Control of the volume per atom of Ti3VSi4 (Pmmm) by biaxial strain in the (001) plane

PBEsol calculations with the unnamed code locate the biaxial strain in the (001) plane giving Ti3VSi4 (Pmmm) a volume per atom of 13.91 Å³ (tolerance 0.01 Å³). The accessible settings are restricted to -0.5, 0, +0.5 and +1 %.

A first calculation at 0 % yields 13.76 Å³. The result so far is too low. Given that stretching a crystal usually gives it more volume, +1 % is run next and yields 13.91 Å³. With this result within tolerance, the search for 13.91 Å³ ends.